This record addresses the following question: at which strain along [110] under uniaxial stress does the density of Ba2ZrTiO6 (P4/mmm) reach 6.290 g/cm³, within 0.007 g/cm³? The answer is determined by calculations with PET-OMAD-S in UPET 0.3.1. The search is restricted to the computed settings, namely -3, -2, -1 and 0 %.

At 0 %, the initial calculation yields 6.237 g/cm³.
As stretching a crystal usually lowers its density, and the value obtained so far was too low, the search continued with -2 %. The result was 6.304 g/cm³.
Between -2 % and 0 % the result passes the target. The intermediate setting -1 % is therefore tried, giving 6.270 g/cm³.
No setting meets the tolerance. The target of 6.290 g/cm³ lies between the results for the neighbouring settings -2 % and -1 %, but neither is close enough. The closer of the two is -2 %, with 6.304 g/cm³. A straight line between the two results reaches the target at about -1.6 %.